# Biaxial strain in the (100) plane as a means of adjusting the density of ScNbH2 (Pmmm)

We sought the biaxial strain in the (100) plane at which the density of ScNbH2 (Pmmm) reaches 4.723 g/cm³, within 0.010 g/cm³, using PET-MAD-S 1.6 calculations in UPET 0.3.1. The accessible settings are restricted to 0, +1.2, +2.4 and +3.6 %.

We started at 0 % and obtained 4.994 g/cm³. So far the result is too high. It is known that stretching a crystal usually lowers its density. The search therefore moves to +2.4 %. There the value is 4.817 g/cm³. A linear estimate from the last two runs places the target near +3.7 %. We used the nearest available setting, +3.6 %, and obtained 4.728 g/cm³. This lies within the tolerance of the target value. No further runs are needed.